Calculations with MACE-MPA-0, carried out in MACE, are used to find the strain along [0001] under uniaxial stress at which Si3N4 (P6_3/m) has a volume per atom of 10.68 Å³, to within 0.01 Å³. At settings other than 0, +0.8, +1.6 and +2.4 %, no runs could be done.

The search begins at 0 %, where the result is 10.58 Å³.

The current result is too low, and stretching a crystal usually gives it more volume. This fixes the side on which the next setting is chosen. At +0.8 % the calculation gives 10.63 Å³.

A linear estimate from the last two results places the target near +1.60 %. The run is made at +1.6 %, the closest available setting, and yields 10.68 Å³.

With this value the tolerance is met, and the search is complete.